This search covers 12 films with (010) faces that contain nitrogen. The target is a work function of 4.436 eV, within 0.080 eV, calculated with PBEsol in Quantum ESPRESSO 7.5 for one candidate at a time. For each candidate, previous calculations provide the mean nearest-neighbour distance, as shown below.

<table>
<tr><th>candidate</th><th>crystal structure</th><th>film</th><th>mean nearest-neighbour distance (Å)</th></tr>
<tr><td>ZrHfCN(010)</td><td>P2_1/m</td><td>8.1 Å</td><td>2.18</td></tr>
<tr><td>Zr2HfN3(010)</td><td>Immm</td><td>9.1 Å</td><td>2.19</td></tr>
<tr><td>YScIn2N4(010)</td><td>C2/m</td><td>5.0 Å</td><td>2.21</td></tr>
<tr><td>HfTiNbN3(010)</td><td>Imm2</td><td>4.4 Å</td><td>2.13</td></tr>
<tr><td>HfTiN2(010)</td><td>C2/m</td><td>4.6 Å</td><td>2.11</td></tr>
<tr><td>TiMo3CN(010)</td><td>Imm2</td><td>8.5 Å</td><td>2.05</td></tr>
<tr><td>ZrHf3N4(010)</td><td>C2/m</td><td>6.4 Å</td><td>2.15</td></tr>
<tr><td>Ti4CN3(010)</td><td>C2/m</td><td>4.5 Å</td><td>2.05</td></tr>
<tr><td>ZrHf2Ti2N5(010)</td><td>Imm2</td><td>8.8 Å</td><td>2.12</td></tr>
<tr><td>Ta3CN2(010)</td><td>Amm2</td><td>9.1 Å</td><td>2.04</td></tr>
<tr><td>Zr2NbCN2(010)</td><td>Imm2</td><td>4.5 Å</td><td>2.17</td></tr>
<tr><td>Ta5NbC3N3(010)</td><td>Amm2</td><td>4.5 Å</td><td>2.01</td></tr>
</table>

The choice is guided by earlier results for films with (010) faces that contain nitrogen: in these, a larger mean nearest-neighbour distance mostly accompanies a smaller work function. The search begins with TiMo3CN(010). Its work function is calculated as 4.120 eV. Since the result is too low, Ta5NbC3N3(010) is chosen next for its smaller mean nearest-neighbour distance of 2.01 Å. The result is 4.532 eV. A linear estimate places the target at a mean nearest-neighbour distance of about 2.02 Å. Among the remaining candidates, Ta3CN2(010) is nearest with 2.04 Å, and its result is 4.481 eV. This crystal fulfils the requirement. No further candidates are examined.